At which biaxial strain in the (001) plane does the in-plane stress of ZrAl3 (I4/mmm) come to 2.45 GPa, within 0.50 GPa? This is answered with r2SCAN in the unnamed code. The calculations cover only the settings -2, -1, +1 and +2 %.

A first run is made at −1 %. The result is −2.86 GPa. So far the value is too low. It is known that more stretching needs more tensile stress. The search therefore moves to +2 %, which gives 4.91 GPa. A linear estimate from the last two runs puts the target near +1.1 %. The closest available setting is +1 %, which gives 2.58 GPa. The result is close enough to the target. The search took three runs.